The goal: among 14 crystals of space group Cmmm, find a Young's modulus of 157.9 GPa. Within 10.0 GPa is fine. The Young's modulus comes from PBEsol, run in GPAW 26.7.0, candidate by candidate.

Here is what earlier calculations give for the volume per atom of each candidate.

```
candidate,volume per atom (Å³)
LuTaO4,12.75
WSi,14.26
LiAg2Br3,22.37
AgMo,15.75
Al3Pd5,14.18
AgPd3,15.04
SnPb3Te4,32.65
MgFeF4,11.55
Mo4C3,10.95
TiTaAl6,15.63
Pb4TeSe3,29.50
HfSiO4,10.24
SiGeSn2O8,10.36
W2Si3Ge,13.79
```

In crystals of space group Cmmm, earlier results link the two the other way round. A larger volume per atom mostly means a lower Young's modulus. We let that steer the choice.

1. Let's begin with SnPb3Te4. We get 71.1 GPa.
2. The value is too low, so we move to a smaller volume per atom. We take Pb4TeSe3 (29.50 Å³) and get 73.7 GPa.
3. Too low. So next we want a smaller volume per atom. That's LiAg2Br3, at 22.37 Å³. It gives 33.5 GPa.
4. With LiAg2Br3 we drifted away from the target. So there's more to it than the volume per atom. Let's continue. Because the result is too low, TiTaAl6 is calculated next. Its volume per atom of 15.63 Å³ is smaller, and it yields 240.9 GPa.
5. Linear estimate: a volume per atom of about 18.33 Å³. Closest remaining: AgMo, at 15.75 Å³. Value: 157.4 GPa.

Good. This is the crystal we wanted.